Among 11 crystals that contain scandium, I searched for one with an effective hole mass of 0.31 mₑ, to within 0.06 mₑ, calculating candidates one by one with PBE in Quantum ESPRESSO.

The band gap of each candidate is known from earlier calculations:

| candidate | band gap (eV) |
|---|---|
| YSc6InN8 (Pmm2) | 0.3 |
| YSc2GaN4 (I-4m2) | 0.7 |
| LaSc2In2N5 (R3m) | 0.9 |
| Sc2In3N5 (R-3m) | 1.3 |
| KScHf2O6 (Pmm2) | 2.9 |
| ScGaCu2O4 (P312) | 1.5 |
| ScTaO4 (I-4m2) | 2.8 |
| Y2ScInN4 (Pmmm) | 0.6 |
| Sc2Al3BiO9 (Cmmm) | 1.9 |
| Sc6InN7 (Immm) | 0.4 |
| Sc2Al2GaN5 (C2/m) | 1.1 |

The choice is guided by earlier results for crystals that contain scandium, where a larger band gap has mostly come with a larger effective hole mass. I start with Sc2Al2GaN5, which gives 0.48 mₑ. That is too high, so I take a crystal with a smaller band gap: LaSc2In2N5, with 0.9 eV. It gives 0.62 mₑ. LaSc2In2N5 did not behave as the rule of thumb predicts and moved the value away from the target. I conclude that the band gap is not everything and continue. To bring the value down I go to a smaller band gap: Y2ScInN4 at 0.6 eV gives 0.34 mₑ. This crystal meets the target within the tolerance, and I stopped after three runs.